This report covers a search for the share of As replaced by Ge that gives TlBAsP (R3m) a distance to the site's neighbours of 2.1891 Å within 0.0030 Å, based on PBEsol calculations in the unnamed plane-wave code. Only 0, 7.69, 14.29 and 25 % are available as settings for the runs.

Run 1 at 14.29 %: 2.2113 Å.

Since the value is too high and one run does not show the trend, the next run is at 25 %. Result: 2.1894 Å.

The search ends here, since the result is close enough to the target. Total: two runs.